## Picking one of the crystals that contain indium by its mean nearest-neighbour distance

The aim is to find, among 9 crystals that contain indium, one with a mean nearest-neighbour distance of 2.5759 Å, to within 0.0200 Å. Candidates are calculated one after another with PBEsol, using VASP 6.6.1. The mean atomic mass of each candidate is already known and is listed below.

| candidate | mean atomic mass (u) |
|---|---|
| AlInB2Sb4 (P222) | 81.3 |
| InAu3Sn (P2/m) | 164.9 |
| AlIn3As2P2 (Fmm2) | 72.9 |
| YAl2InN4 (P4/mmm) | 39.2 |
| Ga3In4As2P5 (R3m) | 69.5 |
| In2BP3 (I-4m2) | 55.6 |
| GaInSe2 (Pmn2_1) | 85.6 |
| Ga2InCu3O6 (C2/m) | 45.1 |
| Sc3AlInN5 (P2/m) | 34.7 |

To choose among the candidates, we use what earlier results show for crystals that contain indium: a higher mean atomic mass mostly comes with a larger mean nearest-neighbour distance.

1. Candidate 1 is Ga2InCu3O6. The calculation gives 1.8930 Å.
2. Since the value lies below the target, we take InAu3Sn, whose mean atomic mass is higher at 164.9 u. Its result is 2.7664 Å.
3. That is above the target, so the next candidate has a lower mean atomic mass: GaInSe2, at 85.6 u. It gives 2.5179 Å.

Summary after three runs: the wanted crystal should have a mean atomic mass somewhere between 85.6 u and 164.9 u, going by the results and the rule behind the search. The untried candidates all lie outside this range, so the search ends here. The closest value obtained was 2.5179 Å, for GaInSe2.